**Picking a crystal by its maximum zone-centre phonon frequency without LO shift from crystals that contain sodium**

The goal is a maximum zone-centre phonon frequency without LO shift of 831 cm⁻¹, to within 30 cm⁻¹, among 11 crystals that contain sodium. Candidates are calculated one after another with PBE in VASP. Table: volume per atom of each candidate, from earlier calculations.

```
candidate,volume per atom (Å³)
NaO (Immm),13.644
NaCuTe (P4/nmm),23.165
Na3YMgSe4 (P-43m),29.254
Na2TeO4 (Fddd),16.221
BaNa2MgP2O8 (P-3),12.528
Rb2NaFeF6 (Fm-3m),15.981
RbNaTa2O6 (P4/mmm),13.031
Na4B2O5 (C2/c),11.812
KNaNbBiO6 (Pmmm),13.804
Na4BrN (P-6m2),22.978
CsNaF2 (R-3m),20.106
```

Among crystals that contain sodium, a larger volume per atom has mostly gone with a lower maximum zone-centre phonon frequency without LO shift in earlier results, and the search uses this.

We start with CsNaF2 and obtain 254 cm⁻¹.

Too low, so next comes a crystal with a smaller volume per atom: BaNa2MgP2O8, at 12.528 Å³. It gives 1069 cm⁻¹.

Linear estimate: volume per atom ≈ 14.741 Å³. Closest remaining candidate: KNaNbBiO6, at 13.804 Å³. Result: 746 cm⁻¹.

The linear estimate is a volume per atom of about 13.468 Å³. Of the remaining candidates, NaO comes closest with 13.644 Å³, and it gives 820 cm⁻¹.

This crystal is the one sought, and the search ends here.